The aim is a lattice parameter a of 4.739 Å (tolerance 0.020 Å) for K2ICl (P4/mmm), to be reached by adjusting the share of K replaced by Cs. All runs are carried out with the unnamed plane-wave code at the PBEsol level. Only the settings 0, 25, 50, 75 and 100 % can be used for runs.

At 25 %, a value of 4.816 Å is obtained. Too high a value is obtained, and with one run alone the direction cannot be judged. A second run at 50 % gives 5.140 Å. The change moved the value away from the target. A run on the other side, at 0 %, gives 4.737 Å. With this result inside the tolerance, the search is complete after three runs.